Calculations with rMS-RPBEl in VASP were used to find the share of Se replaced by S at which the band gap of AlAgSe2 (I-42d) came to 1.55 eV, to within 0.04 eV. Runs were available for 0, 25, 50, 75 and 100 %, and only for these.

At 75 %, the starting point, the result was 2.09 eV. The value was above the target. With one run only the direction was unknown, so 100 % was tried next, giving 2.30 eV. The straight line through the last two points crossed the target at about 11 %. At 0 %, the nearest setting, the result was 1.52 eV. The result lay within the tolerance of the target, so no further runs were made.

All runs are collected in the table below, in the sequence in which they were performed.

```
share replaced (%)  band gap (eV)
75                           2.09
100                          2.30
0                            1.52
```